Search over the pressure for a desired band gap of Hf2GeSnO8 (Cmm2)

The target is a band gap of 2.46 eV for Hf2GeSnO8 (Cmm2), to within 0.02 eV. Runs with PBE in GPAW 26.7.0 at different values of the pressure are used to locate it. The available settings for this search are 0, 2, 4, 6 and 8 GPa, so the answer has to be taken from these alone.

Starting at 0 GPa, we obtain 2.29 eV. With the first run at the extreme setting and its value too low, there is no room to move outward. The search proceeds with 4 GPa and obtains 2.45 eV. The search is therefore complete after two runs.